## Adjusting biaxial strain in the (0001) plane to reach a target in-plane stress in Ga2O3 (R-3c)

The question is at which biaxial strain in the (0001) plane the in-plane stress of Ga2O3 (R-3c) reaches −8.63 GPa, within 1.00 GPa. We answer it with r2SCAN calculations in the unnamed plane-wave code. Only the settings -2.4, -1.2, +1.2 and +2.4 % can be used here, so any value in between has to be judged from these runs.

At +1.2 %, the result is 5.92 GPa. The current value is too high, and more stretching needs more tensile stress. This points to −1.2 % as the next setting. The run gives −6.03 GPa. Right direction, not far enough. At −2.4 %, further along, we get −12.61 GPa. This search finds no acceptable setting. The results for the adjacent settings −2.4 % and −1.2 % lie on either side of −8.63 GPa, and both fall outside the tolerance. −1.2 % is closer, with −6.03 GPa. By linear interpolation, the target corresponds to roughly −1.7 %.